To find a crystal among 9 crystals that contain lead with a band gap of 3.7 eV, within 0.1 eV, the candidates were calculated one by one with PBE+rVV10L, using VASP. Relaxation of the crystal structures had been carried out beforehand with PBEsol.

The search made use of the mean atomic mass, known for every candidate, as listed in the following table.

```
candidate                  mean atomic mass (u)
Pb2SeS (P3m1)                            131.36
PbZrO3 (cubic perovskite)                 69.28
LiRhPb4 (I422)                           156.44
YNbPb2O6 (Fm-3m)                          69.22
PbTe2O5 (P2_1/c)                          67.80
PbS2O5 (P2_1/c)                           43.91
Si2Ge3Pb (Cm)                             80.21
ZrTi2PbO6 (P4/mmm)                        49.02
PbSe2O5 (P2_1/c)                          55.64
```

Among crystals that contain lead, earlier results had shown that a higher mean atomic mass was mostly accompanied by a smaller band gap. I used this to choose the next candidate. Starting with PbZrO3, the band gap was found to be 2.4 eV. The value fell short of the target, and PbS2O5, whose mean atomic mass of 43.91 u was lower, was calculated next. It gave 3.7 eV. It was thus the crystal the search had aimed at, and no further candidates were examined.